# Choosing the biaxial strain in the (010) plane that gives TaBi2SbO8 (Cm) a wanted band gap

The question is at which biaxial strain in the (010) plane the band gap of TaBi2SbO8 (Cm) reaches 2.584 eV, within 0.002 eV. Calculations with PBE in CP2K answer it. Before these calculations, the structures were relaxed with another method. That method was PBEsol. Runs can be carried out at -0.75, 0, +0.75 and +1.5 % and at no other settings.

The first run is at +0.75 %. It gives 2.621 eV.

The first value lies above the target. One run cannot tell which way to move. A second run at +1.5 % gives 2.669 eV.

Drawing a straight line through the last two results gives about +0.17 % for the target. The nearest setting available is 0 %. It yields 2.590 eV.

The value moved toward the target without reaching it. The search continues in the same direction at -0.75 %. It yields 2.584 eV.

The result lies within the tolerance. The search took four runs in total.